Candidates: 10 point defects in crystals that contain nitrogen. Target defect formation energy: -2.125 eV, within 0.400 eV. Method: PBEsol in VASP, one candidate at a time.

Known values of the outward shift of the neighbours, from earlier calculations, are as follows:

| candidate | crystal structure | defect | mean outward shift of neighbours (Å) |
|---|---|---|---|
| TaNb2N3 | R32 | Ta vacancy, −1% biaxial strain in the (0001) plane, cell of 23 atoms | 0.12 |
| Al5InN6 | P2/m | Al vacancy (site 3 of 3), cell of 23 atoms | 0.09 |
| ZrNbN2 | P-6m2 | Nb vacancy, cell of 35 atoms | 0.11 |
| TaW2N3 | R32 | Ta vacancy, cell of 23 atoms | 0.04 |
| YSc3InN5 | Imm2 | Sc vacancy (site 2 of 3), cell of 29 atoms | 0.17 |
| Zn2SiGeN4 | Pc | Si vacancy, cell of 31 atoms | 0.22 |
| Zr2Hf2CN3 | P-3m1 | N-on-C antisite, cell of 32 atoms | 0.00 |
| Sc3AlN4 | R-3m | Al vacancy, cell of 31 atoms | 0.12 |
| ScInCo6N2 | P4/mmm | Co vacancy (site 2 of 3), cell of 39 atoms | 0.03 |
| ZnSnN2 | P-6m2 | Zn-on-Sn antisite, cell of 32 atoms | 0.03 |

For point defects in crystals that contain nitrogen, outward shift of the neighbours and defect formation energy tend to rise together. Earlier results show a larger outward shift of the neighbours mostly paired with a higher defect formation energy. This steers the choice.

The opening candidate, the Ta vacancy in TaW2N3, yields -0.020 eV. The result is too high. Next is the Co vacancy in ScInCo6N2, with a smaller outward shift of the neighbours (0.03 Å). It gives 0.327 eV. The Co vacancy in ScInCo6N2 breaks the rule of thumb. Its result lies further from the target. So the outward shift of the neighbours is not all that counts. To bring the result down, we look for a crystal with a smaller outward shift of the neighbours. The N-on-C antisite in Zr2Hf2CN3, at 0.00 Å, gives -2.339 eV. This is the crystal that was looked for. The search took three runs.